At which share of Mg replaced by Cd does the shear modulus of MgZnO2 (P3m1) reach 26 GPa, within 1 GPa? To answer this I ran calculations with SevenNet-l3i5 in SevenNet 0.13.0. Only the settings 0, 33.3, 66.7 and 100 % can be run, and no values in between.

The starting point was 33.3 %, where the result was 37 GPa. This value is too high. As one run does not show which way to go, I tried 0 % next, which gave 43 GPa. The last two runs, joined by a straight line, suggest about 94 %. At 100 %, the nearest setting available, the result was 26 GPa. With this result the target is met within the tolerance, after three runs.